### Searching films with (0001) faces that contain oxygen for a chosen electron affinity

The target is an electron affinity of 1.228 eV, within 0.100 eV, and the candidates are 8 films with (0001) faces that contain oxygen. Calculations with r2SCAN in VASP are run for one of them at a time. The geometry of each crystal comes from an earlier relaxation with PBEsol. Before choosing, we list the band gap of each candidate, which earlier calculations have already provided.

```
candidate	crystal structure	film	band gap (eV)
Al2O3(0001)	R-3c	10.9 Å	5.6
SnO2(0001)	P3_121	8.3 Å	2.2
SiO2(0001)	P3_121	7.3 Å	4.2
Gd2O3(0001)	P-3m1	17.5 Å	4.3
TiZnO3(0001)	R-3	4.6 Å	3.2
In2O3(0001)	R-3c	7.3 Å	2.2
Rh2O3(0001)	R-3c	9.2 Å	0.7
La2O3(0001)	P-3m1	6.0 Å	4.5
```

Among films with (0001) faces that contain oxygen, a larger band gap has mostly gone with a smaller electron affinity in earlier results. We use this to decide which candidate to try.

We start with TiZnO3(0001), which gives 3.028 eV. That is too high, so we turn to a crystal with a larger band gap: La2O3(0001), whose band gap is 4.5 eV. It gives 1.330 eV. Too high. The next candidate, Al2O3(0001), has a larger band gap of 5.6 eV and gives 1.256 eV. That matches the target of 1.228 eV, so this crystal is the one sought.